Problem: find the strain along [0001] under uniaxial stress for which the volume per atom of MgAl2GeC (P3m1) is 15.912 Å³, within 0.020 Å³. Method: calculations with PBE, carried out in Quantum ESPRESSO 7.5. Only the settings -2.4, -1.2, 0, +1.2 and +2.4 % are available for the runs, so the answer has to be one of these.

Starting at 0 %, we obtain 15.709 Å³. The value so far is too low. Since stretching a crystal usually gives it more volume, the next setting to try is +1.2 %, which gives 15.816 Å³.

A straight line through the last two runs reaches the target at about +2.3 %. The nearest available setting is +2.4 %, which gives 15.913 Å³. This meets the target of 15.912 Å³ within the tolerance, and the search ends.